## Search over biaxial strain in the (11-20) plane for a set density in Ti4VN5 (R-3m)

r2SCAN calculations in VASP are used to find the biaxial strain in the (11-20) plane that gives Ti4VN5 (R-3m) a density of 5.44 g/cm³. A result within 0.01 g/cm³ counts as a match. Only 0, +0.75, +1.5 and +2.25 % can be used as settings.

Starting at +0.75 % gives a value of 5.49 g/cm³. So far the result is too high. Since stretching a crystal usually lowers its density, the search moves to +2.25 %. The value there is 5.38 g/cm³. A straight line through the last two runs reaches the target at about +1.43 %. The nearest available setting is +1.5 %. It gives 5.44 g/cm³. This lies close enough to the target of 5.44 g/cm³. The search stops after three runs.

The complete set of runs is tabulated here in sequence.

\begin{tabular}{lr}
\hline
strain (\%) & density (g/cm³) \\
\hline
0.75 & 5.49 \\
2.25 & 5.38 \\
1.5 & 5.44 \\
\hline
\end{tabular}